Target: an electron affinity of 3.76 eV, within 0.10 eV. Candidates: 8 films that contain oxygen. Method: BLYP in VASP, one candidate per run. The crystal structures were relaxed beforehand with r2SCAN.

From earlier calculations, the candidates have the following band gaps:

```
candidate,crystal structure,film,band gap (eV)
CdO(11-20),wurtzite,7.3 Å,0.732
MgTaNbO6(100),P-42_1m,9.5 Å,2.831
Sc2HfGeO7(010),Cm,4.4 Å,3.238
TaRhO4(110),I4_1md,9.5 Å,0.469
MgZnO2(11-20),R3m,4.8 Å,2.059
KClO3(010),P2_1/m,8.4 Å,5.288
AgReO4(001),I4_1/a,11.3 Å,1.978
YNbO4(001),P2/c,10.5 Å,3.533
```

The choice draws on earlier results for films that contain oxygen: there, a larger band gap usually comes with a smaller electron affinity.

Candidate one is AgReO4(001), at 4.98 eV.

The value exceeds the target, which points to a larger band gap. Sc2HfGeO7(010), with 3.238 eV, gives 2.38 eV.

The last two results, joined by a straight line, place the target at a band gap of about 2.569 eV. MgTaNbO6(100), at 2.831 eV, is nearest and gives 4.96 eV.

The search closes here. From the results and the rule used to pick candidates, the wanted band gap lies between 2.831 eV and 3.238 eV, and none of the untried crystals has a value in that range. Closest so far: MgTaNbO6(100), with 4.96 eV.